At which biaxial strain in the (001) plane does the maximum zone-centre phonon frequency without LO shift of Al3SbAs2 (I-4m2) reach 345.9 cm⁻¹, within 1.0 cm⁻¹? We answer this with calculations using PBE in VASP 6.6.1. Runs are available at -2, -1, 0, +1 and +2 % and at no other settings.

A first calculation at 0 % yields 357.6 cm⁻¹.
The value is above the target, but a single run does not show the direction. A second run at +1 % gives 352.2 cm⁻¹.
A linear estimate from the last two runs points to about +2.2 %. The nearest setting available is +2 %, and there the result is 346.4 cm⁻¹.
This is within the tolerance of the target, so the search ends here after three runs.

For reference, here are all the runs from this section, in the order they were carried out.

```
strain (%)  max. phonon at Γ, no LO shift (cm⁻¹)
0                                          357.6
1                                          352.2
2                                          346.4
```